For MgSiAs2 (I-42d), the aim is a band gap of 1.04 eV, within 0.01 eV, and the quantity to be varied is the shear strain between [001] and [100]. The calculations were carried out at the LDA level in GPAW. Before these calculations, the structures were relaxed using r2SCAN. Calculations are, however, available only at 0, +1.8, +3.6 and +5.4 %, so the answer must be drawn from these settings alone.

The first run, at 0 %, gives 1.18 eV. At the extreme setting tried first, the value came out too high. This leaves only the settings on one side of it, and of these +3.6 % is the next to be tried, yielding 1.12 eV.

The direction was correct and the distance insufficient. A run at +5.4 %, further along, gives 1.05 eV. This agrees with the target of 1.04 eV to within the tolerance, and the search ends after three runs.

For reference, every run is gathered in the following table, arranged in the order in which it was made.

| strain (%) | band gap (eV) |
|---|---|
| 0 | 1.18 |
| 3.6 | 1.12 |
| 5.4 | 1.05 |